We now ask at which biaxial strain in the (001) plane the volume per atom of BaZnPdAs2 (C2/m) reaches 23.24 Å³, to within 0.04 Å³, and we answer this with calculations using PBE in Quantum ESPRESSO. In answering this, we are restricted to the settings at which a run can be made, namely 0, +0.8, +1.6 and +2.4 %.

At +2.4 %, the first calculation gives a value of 23.48 Å³. To correct a value that is too high, we use the fact that stretching a crystal usually gives it more volume. It points to +0.8 % as the next setting, for which we find 22.97 Å³. If we draw a straight line through the last two results, it meets the target at roughly +1.65 %. We therefore run at +1.6 %, the closest setting available, and obtain 23.22 Å³. Since this is within the tolerance of the target, the search ends at this point.